Among 16 crystals that contain iodine, we look for a maximum zone-centre phonon frequency without LO shift of 143 cm⁻¹, allowing 10 cm⁻¹. Candidates are calculated one after another with PBE in the unnamed plane-wave code.

Earlier calculations provide the following bulk moduli for the candidates.

| candidate | bulk modulus (GPa) |
|---|---|
| TlI (rock salt) | 14 |
| Cs2RbI3 (I4/mmm) | 9 |
| BaPI (Cc) | 26 |
| Na3SI (Pm-3m) | 19 |
| K2CaIN (P4/mmm) | 20 |
| Li3SI (R3) | 26 |
| Cs2RbGe3I9 (P-3m1) | 18 |
| CaAg2IN (P4/mmm) | 60 |
| Hf2Si2PI (P4mm) | 54 |
| K3SI (R3) | 10 |
| Na3LiI4 (R-3m) | 16 |
| K3IBr2 (P-3m1) | 12 |
| Na2CaIN (P4/mmm) | 32 |
| SrHgPI (Pmm2) | 21 |
| Na3CuI4 (P-43m) | 14 |
| Hf2Sn2PI (P4mm) | 89 |

Earlier results for crystals that contain iodine show that those with a higher bulk modulus mostly have a higher maximum zone-centre phonon frequency without LO shift, which guides our choice among them. The first candidate is Hf2Si2PI, with a maximum zone-centre phonon frequency without LO shift of 319 cm⁻¹. The value is above the target. The next candidate should have a lower bulk modulus. SrHgPI has 21 GPa, and it gives 316 cm⁻¹. The result is above the target. Next is Cs2RbI3, with a lower bulk modulus of 9 GPa, giving 64 cm⁻¹. Since the value falls short, we try K2CaIN, whose bulk modulus is higher at 20 GPa. It gives 366 cm⁻¹. A straight line through the last two results puts the target at a bulk modulus of about 12 GPa. The closest remaining candidate is K3IBr2 (12 GPa), which gives 136 cm⁻¹. This crystal fits the search, and no further candidates need to be checked.